Out of 12 crystals that contain nitrogen, one with an effective electron mass of 0.160 mₑ is wanted, within 0.030 mₑ. The effective electron mass of each candidate is calculated separately, with PBEsol in Quantum ESPRESSO. The table below lists the minimum direct gap of every candidate, taken from earlier calculations.

| candidate | structure | minimum direct gap (eV) |
|---|---|---|
| HfZnN2 | R-3m | 2.6 |
| Mg3ZnSi4N8 | P1 | 4.2 |
| ScAl2InN4 | R-3m | 2.3 |
| ScIn3N4 | Pc | 0.9 |
| ScAl3N4 | P3m1 | 3.0 |
| YSc2InN4 | I4/mmm | 0.6 |
| Y2ScInN4 | R3m | 1.4 |
| InAlN2 | Pmc2_1 | 1.3 |
| Li2SiN2 | I4/mmm | 1.6 |
| Li2ZrN2 | P-3m1 | 2.4 |
| Sc2AlInN4 | Pmmm | 0.8 |
| Cs4N3Cl3 | Cm | 2.4 |

In earlier results for crystals that contain nitrogen, the minimum direct gap and the effective electron mass mostly rise together, so that a larger minimum direct gap tends to mean a larger effective electron mass. The candidates are picked with this in mind.

1. First, Li2ZrN2 is calculated, giving 0.706 mₑ.
2. The result is above the target. We therefore move to a crystal with a smaller minimum direct gap, namely Li2SiN2 (1.6 eV), which gives 0.338 mₑ.
3. A linear estimate from the last two results places the target near a minimum direct gap of 1.2 eV. The closest remaining candidate is InAlN2 (1.3 eV), which gives 0.172 mₑ.

This crystal meets the requirement, and the search ends here.